The strain along [110] under uniaxial stress required for the band gap of CdS (zinc blende) to reach 0.745 eV, within a tolerance of 0.005 eV, is located by a series of LDA runs in Elk 10.4.9. Prior to these calculations, all structures were relaxed with HSE06. The search was confined to the discrete settings 0, +1, +2 and +3 %.

A value of 0.804 eV results from the initial calculation at 0 %. The value from the first run at an extreme setting was found to be too high, which left settings on one side only. +1 % was taken next and gave 0.773 eV. A straight line through the last two runs reaches the target at about +1.9 %. The nearest available setting, +2 %, gives 0.742 eV. The result falls within the tolerance, and the search was terminated at this point.